This part records a search among 13 crystals that contain oxygen for a maximum zone-centre phonon frequency without LO shift of 645.5 cm⁻¹, within 10.0 cm⁻¹. Each candidate was calculated on its own with SevenNet-0 in SevenNet.

Each candidate's bulk modulus is known from earlier calculations and is given in the following table.

```
candidate,bulk modulus (GPa)
La2ScAlO6 (Fm-3m),170.67
YInCd2O5 (P6_3/mmc),116.68
Mg3SO2 (P-3m1),95.36
GdY3Ga4O12 (Pm),170.33
TaV2MoO8 (Cmmm),183.80
Cr2MoO9 (Cmmm),115.21
Ca2SO (P4/mmm),67.25
TaRuO4 (Cmmm),238.22
HfNbIr2O8 (C2/m),205.87
Zr3Hf2O10 (C2/m),232.11
BaCaScNbO6 (R3),132.45
GdGaO3 (R3c),130.54
Mg2ZrGeO6 (R3),138.59
```

Among crystals that contain oxygen, the earlier calculations mostly pair a higher bulk modulus with a higher maximum zone-centre phonon frequency without LO shift. I applied this rule only to crystals that contain oxygen when choosing the next candidate.

I calculated Cr2MoO9 first. The result was 599.8 cm⁻¹. Since the result was too low, the next candidate needed a higher bulk modulus. I chose BaCaScNbO6, with 132.45 GPa, and got 759.0 cm⁻¹. Following a straight line through the last two results leads to a bulk modulus of about 120.16 GPa. I ran YInCd2O5, the nearest remaining candidate at 116.68 GPa, and obtained 523.5 cm⁻¹. From a linear estimate through the last two results, the target lies near a bulk modulus of 124.85 GPa. The closest remaining candidate is GdGaO3, at 130.54 GPa. It gave 646.4 cm⁻¹. That matches the target of 645.5 cm⁻¹ within the tolerance, which makes this crystal the one sought. The search took four runs.